ZrTa7C8 (I4/mmm): locating the biaxial strain in the (001) plane that yields a chosen in-plane stress

This entry records a search for the biaxial strain in the (001) plane at which ZrTa7C8 (I4/mmm) has an in-plane stress of 17.321 GPa, to within 2.000 GPa. All runs use MACE-MPA-0 in MACE. Calculations could be carried out only at the following settings: -2.4, -1.2, +1.2 and +2.4 %.

At +1.2 %, the result was 9.119 GPa. It is known that more stretching needs more tensile stress. As the present value is too low, the search moved to +2.4 %, which gave 17.105 GPa. The target is thus met within the tolerance, and the search concludes.